### Adjusting share of As replaced by P to reach a chosen formation energy in Al5Sb2As3 (C2)

Question: at which share of As replaced by P does the formation energy of Al5Sb2As3 (C2) reach -0.366 eV/atom, within 0.003 eV/atom? Calculations with PBE in GPAW 26.7.0 are used to find out. The available settings are 0, 33.3, 66.7 and 100 %, and no others can be run.

Run 1, at 100 %, yields -0.414 eV/atom.

First run used the outermost setting, and the value was too low. That leaves settings on one side only. Next: 33.3 %, which gives -0.368 eV/atom.

Target reached, and the search ends after two runs.